At which strain along [001] under uniaxial stress does the volume per atom of In2AsP (P-4m2) reach 27.13 Å³, within 0.01 Å³? We answer this with GFN1-xTB calculations in tblite. Only -2, -1, 0, +1 and +2 % are available as settings for the runs.

At 0 %, the first calculation yields 27.24 Å³. So far the result is too high. We know that stretching a crystal usually gives it more volume, so the next run uses -2 % and gives 27.13 Å³. This lies within the tolerance, so the search stops here after two runs.